**Finding a crystal with a specified band gap among sheets that contain bromine**

We screen 10 sheets that contain bromine for a band gap of 3.0 eV, with a tolerance of 0.1 eV. Each calculation uses rev-vdW-DF2 in Quantum ESPRESSO and treats a single candidate.

The following table lists the mean nearest-neighbour distance of every candidate from earlier calculations.

```
candidate,form,mean nearest-neighbour distance (Å)
SnPbBr4,single layer,3.02
CdBr2,"parallel, Br over Br",2.80
PbIBr,single layer,3.12
PdBr2,2 layers,2.65
GePbPBr,2 layers,2.65
InBr3,3 layers,2.71
CuBr2,single layer,2.42
Ge2PBr,2 layers,2.50
PbBrF,2 layers,2.76
PbBr2,"turned 180°, Br over a deeper Br",3.06
```

Previous results on sheets that contain bromine indicate that the band gap is mostly larger where the mean nearest-neighbour distance is larger. The search relies on this trend.

1. Our first candidate, PbBrF, yields 2.7 eV.
2. The result is too low. We therefore pick a crystal with a larger mean nearest-neighbour distance: CdBr2, at 2.80 Å. It gives 3.0 eV.

With this result inside the tolerance, the search identifies this crystal and stops.